Runs with LAK in VASP 6.6.1 are made on 11 crystals of space group Ima2, one candidate at a time, to find one with a band gap of 1.67 eV to within 0.20 eV. These runs used structures relaxed previously with PBEsol. Each candidate's mean atomic mass is already on hand and is given in the table below.

```
candidate  mean atomic mass (u)
SiO2                       20.0
HfMoSi                    100.8
GeO2                       34.9
SrTaP2I                    91.5
SrTaP2Cl                   73.2
Ba2In2O5                   64.9
HfTaSi                    129.2
InBAsP                     57.9
Al2SbAs                    62.7
SrTaP2Br                   82.1
CsHClF                     47.1
```

As a guide: in earlier results for crystals of space group Ima2, a higher mean atomic mass usually came with a smaller band gap.

First up is SrTaP2Cl, which gives 0.00 eV. Since that is too low, CsHClF is run next for its lower mean atomic mass (47.1 u). It gives 5.61 eV. By a linear estimate the target sits at a mean atomic mass of about 65.4 u, so the next candidate is Ba2In2O5, with 64.9 u, the nearest of those left. Result: 1.65 eV. Ba2In2O5 gives 1.65 eV, close enough to 1.67 eV. Search closed after three runs.